**Target volume per atom of MgZnSe2 (P-6m2): scan over strain along [0001] under uniaxial stress**

Calculations with PBEsol+D3(BJ) in GPAW were run for MgZnSe2 (P-6m2) to find the strain along [0001] under uniaxial stress giving a volume per atom of 22.547 Å³, within 0.030 Å³. Runs were limited to 0, +1, +2 and +3 %, and the answer was sought among these settings only.

The first run, at 0 %, gave 22.345 Å³. Because stretching a crystal usually gives it more volume, a value that was too low pointed towards +1 %. The run at +1 % gave 22.473 Å³. A straight line through the last two runs reached the target at about +1.6 %. The nearest available setting was +2 %, which gave 22.605 Å³. The search ended without a match. Between +1 % and +2 %, which are neighbours among the available settings, the result crossed 22.547 Å³, yet neither value was close enough. Of the two, +2 % was closer with 22.605 Å³. Interpolating linearly gave an estimate of about +1.6 %.